The goal is the shear strain between [100] and [001] that brings the band gap of Li2CdSiTe4 (I-4) to 1.56 eV, with a tolerance of 0.01 eV. The runs use PW91 in GPAW. Before these calculations, we relax all crystal structures with PBE. For this question, the workflow performs runs at 0, +2.25, +4.5 and +6.75 % and at no intermediate setting.

Starting at 0 %, the calculation gives 1.68 eV.
The first run uses a setting at the end of the available range and gives a value that is too high. Only settings on one side remain, so the next run uses +4.5 %, which gives 1.56 eV.
This value falls within the tolerance, and the search concludes.